A crystal is sought among 11 crystals of three elements whose band gap lies within 0.1 eV of 1.0 eV. The candidates are calculated in turn with PW91, run in SIESTA. Before these calculations, the structures had been relaxed with a different method, PBEsol. The following table gives the known mean atomic mass of every candidate.

```
candidate         mean atomic mass (u)
Sc2AlN3 (Immm)                   26.49
AlBN2 (R3m)                      16.45
Zr3SiO8 (P-4m2)                  35.81
MgZnO2 (C2/m)                    30.42
In2SbP (R-3m)                    95.59
Na4IrO4 (I4/m)                   38.69
MgGeO3 (C2/c)                    28.99
GaIn2P3 (Imm2)                   65.38
FeNiSn2 (P6/mmm)                 87.99
PtTeSe (P3m1)                   133.88
WSiC2 (P3m1)                     58.99
```

For crystals of three elements, earlier results suggest that a higher mean atomic mass usually comes with a smaller band gap, so the choice follows that trend.

1. The calculation for MgGeO3, the first candidate, gives a band gap of 2.6 eV.
2. The last value is too high. Choosing a higher mean atomic mass leads to FeNiSn2, with a mean atomic mass of 87.99 u, which gives 0.0 eV.
3. From a linear estimate, the target corresponds to a mean atomic mass of roughly 65.30 u. We therefore calculate GaIn2P3, whose mean atomic mass of 65.38 u is nearest to this, and obtain 1.0 eV.

This crystal is the one sought, and the search ends.